Using GPAW with PBE, we locate the thickness of a film with (001) faces at which Fe (bcc) reaches a net spin moment per atom of 2.664 μB to within 0.020 μB. The available settings are limited to 4.2, 8.5, 12.7 and 17 Å.

A first run at 12.7 Å gives a value of 2.457 μB.

The value falls short of the target. To find the direction, we run a second calculation at 17 Å, which gives 2.389 μB.

We switch to the opposite side with a run at 8.5 Å, because the last step moves away from the target. The result is 2.665 μB.

The search ends at 8.5 Å, which gives 2.665 μB and thus meets the target.